Among crystals that contain gallium, one crystal with the wanted elastic constant C11

Which of 13 crystals that contain gallium has an elastic constant C11 of 99 GPa, within 2 GPa? The elastic constant C11 is calculated with PBE+D3(BJ) in the unnamed plane-wave code, one candidate at a time.

The following table gives the formation energy for every candidate, taken from earlier calculations.

| candidate | structure | formation energy (eV/atom) |
|---|---|---|
| GaInS2 | P-6m2 | −0.64 |
| GaInSe3 | R3m | −0.52 |
| Ga3InSe4 | P3m1 | −0.52 |
| Ga3InSeS3 | P3m1 | −0.64 |
| GaIn3Se4 | P3m1 | −0.48 |
| Ga3InTe4 | P3m1 | −0.29 |
| Ga3InSe2S2 | P3m1 | −0.60 |
| Ga3InS4 | P3m1 | −0.68 |
| GaCuO2 | P4mm | −0.71 |
| GaTlTeSe | P-6m2 | −0.22 |
| Ga3InTeSe3 | P3m1 | −0.45 |
| GaS | R-3m | −0.73 |
| GaInSeS | R3m | −0.57 |

In crystals that contain gallium, as earlier calculations show, a higher formation energy mostly coincides with a lower elastic constant C11. The search takes this tendency as its guide. For Ga3InSe4, the first crystal examined, the result is 83 GPa. Too low, then. Moving to a lower formation energy leads to GaInS2 (−0.64 eV/atom), for which the calculation returns 88 GPa. The result falls short of the target, and the search turns to a lower formation energy. The choice is GaS, at −0.73 eV/atom, which yields 107 GPa. A linear estimate from the last two results gives a formation energy of about −0.69 eV/atom. Ga3InS4 is nearest among those left. Its formation energy is −0.68 eV/atom, and it gives 99 GPa. This crystal fulfils the requirement, and no further candidates need to be examined.